This search looked for the strain along [110] under uniaxial stress that brought the density of Nb2MnO6 (P4_2/mnm) to 5.384 g/cm³, within 0.006 g/cm³, using PBEsol calculations in Quantum ESPRESSO 7.5. No runs were possible at settings other than -1.6, -0.8, 0, +0.8 and +1.6 %.

The search began at 0 %, which gave 5.413 g/cm³. The last value was too high. The next setting, +1.6 %, was taken from the side indicated by the fact that stretching a crystal usually lowers its density, and the run gave 5.352 g/cm³. A linear estimate from the last two runs put the target at about +0.76 %, so the next run was at +0.8 %, the closest setting available. It gave 5.383 g/cm³. This met the target within the tolerance. In all, three runs were made.

The table below gives the full list of runs described above, ordered as they were made.

| strain (%) | density (g/cm³) |
|---|---|
| 0 | 5.413 |
| 1.6 | 5.352 |
| 0.8 | 5.383 |